### Tuning the density of PtRh2Mo (Pmm2) through the strain along [010] under uniaxial stress

At which strain along [010] under uniaxial stress does the density of PtRh2Mo (Pmm2) reach 14.36 g/cm³, within 0.01 g/cm³? Calculations with PBEsol in VASP are used to find out. No setting other than 0, +0.75, +1.5 and +2.25 % is available for a run.

Starting at 0 %, the calculation returns 14.50 g/cm³.

So far the result is too high. It is known that stretching a crystal usually lowers its density. The search therefore moves to +0.75 %, which gives 14.45 g/cm³.

By a linear estimate from the two most recent runs, the target lies at about +2.10 %. At +2.25 %, the nearest available setting, the result is 14.36 g/cm³.

The target was 14.36 g/cm³. This result is within the tolerance, so no further run is needed.